The task was to find the thickness of a film with (101) faces that brought the work function of Hf2Ga (I4/mcm) to 3.78 eV, within 0.01 eV. Calculations were done with PBE in GPAW. The available runs covered 4.2, 6.2, 8.3 and 10.4 Å and no other settings.

Starting at 8.3 Å, we obtained 3.72 eV. The result fell short of the target. To find the direction, a second run followed at 4.2 Å, which gave 3.90 eV. The target lay between the results at 4.2 Å and 8.3 Å, so the next run was at 6.2 Å, between them. It gave 3.78 eV. That result lay close enough to the target of 3.78 eV, so no further runs were made.